**Finding the pressure at which SrS (rock salt) reaches a target band gap**

Here the task is to tune the pressure until the band gap of SrS (rock salt) is 2.308 eV, within 0.020 eV. The runs are done with revPBE in Elk 10.4.9. The atomic positions and cell shapes were relaxed with PBEsol first. You can only run the calculation at the following settings: 0, 2, 4, 6 and 8 GPa.

At 0 GPa, the first calculation gives 2.534 eV. Our first run sat at the end of the range of settings, and its value came out too high. Only settings on one side remain, so we try 4 GPa next, which gives 2.374 eV.

A straight line through the last two runs reaches the target at about 5.7 GPa. The nearest available setting is 6 GPa, which gives 2.298 eV. That meets the target of 2.308 eV within the tolerance, and the search ends.